**Tuning the volume per atom of Na5InS4 (P2_1/m) by share of S replaced by Se**

We look for the share of S replaced by Se at which the volume per atom of Na5InS4 (P2_1/m) reaches 23.7 Å³, within 0.2 Å³, using vdW-DF-cx in SIESTA 5.4.2. Any run has to use one of 0, 37.5, 50, 87.5 and 100 %.

A first run at 87.5 % returns 26.3 Å³. This lies above the target. A second run at 100 % sets the direction and gives 26.7 Å³. Next, a linear estimate: about 6 %. The nearest available setting is 0 %, and it gives 23.6 Å³. Since this falls within the tolerance, no further run is needed.